Sought: which of 10 crystals of the Cu3Au type has a maximum atomic orbital moment of 0.079 μB, within 0.003 μB. The maximum atomic orbital moment is calculated with r2SCAN+SOC in VASP, one candidate at a time. A separate r2SCAN relaxation preceded these calculations. The candidates and their maximum atomic spin moment, taken from earlier calculations:

```
candidate  max. spin moment of an atom (μB)
Fe3Pt                                   3.1
CrRh3                                   2.9
Ni3Pt                                   0.8
FePd3                                   3.5
Mn3Ge                                   3.2
FeNi3                                   3.2
Co3Pt                                   2.1
NiPt3                                   1.0
Mn3Sn                                   3.7
Fe3As                                   2.9
```

Among crystals of the Cu3Au type, a larger maximum atomic spin moment has mostly gone with a smaller maximum atomic orbital moment in earlier results. The choice is guided by this.

1. A first calculation, for Ni3Pt, gives 0.101 μB.
2. Above target, so the next candidate has a larger maximum atomic spin moment: Co3Pt at 2.1 μB, giving 0.076 μB.

The target of 0.079 μB is met by this crystal. The search is complete after two runs.